**Tuning the strain along [0001] under uniaxial stress to reach a chosen transverse strain for HfSe2 (CdI2 type)**

Using rev-vdW-DF2 in VASP 6.6.1, we searched for the strain along [0001] under uniaxial stress at which the transverse strain of HfSe2 (CdI2 type) equalled 0.07 % within 0.01 %. Calculations were limited to the settings -2, -1, +1 and +2 %.

The search started with a run at -2 %, which gave 0.15 %. Given a value that was too high, and given that a crystal that is stretched in one direction usually shrinks across it, the search moved to -1 %. The calculation returned 0.07 %. The value was within the tolerance of the target, which ended the search.